**A wanted density for TaC (rock salt), reached by changing the strain along [111] under uniaxial stress**

The density of TaC (rock salt) should reach 14.21 g/cm³ within 0.01 g/cm³. The strain along [111] under uniaxial stress is varied to find the point. Method: PBE, program: VASP. Calculations can be done for -2, -1, 0, +1 and +2 % and for no other settings.

The first run is at 0 %. It gives 14.27 g/cm³.

Stretching a crystal usually lowers its density. The value so far is too high. So +2 % is tried next. It gives 14.14 g/cm³.

By a straight line through the last two results, the target lies near +0.9 %. +1 % is the closest setting available. It yields 14.20 g/cm³.

This lies within the tolerance. The search ends.